Tuning the volume per atom of CoIrSi2 (P2_1) through the strain along [001] under uniaxial stress

The question was what strain along [001] under uniaxial stress brings the volume per atom of CoIrSi2 (P2_1) to 12.357 Å³, give or take 0.008 Å³. I searched for the answer with PBE in VASP 6.6.1. Any run I do has to be at one of -2.4, -1.2, 0, +1.2 and +2.4 %, as no other settings are possible.

The first calculation was at −1.2 %. It came out at 12.282 Å³. The last result was too low, and since stretching a crystal usually gives it more volume, 0 % was the sensible next setting. That run gave 12.319 Å³. From a linear estimate based on the last two results, the target should lie near +1.2 %. I ran the closest available setting, +1.2 %, and got 12.357 Å³. That falls within the tolerance, so I did not need further runs. It took three runs in all.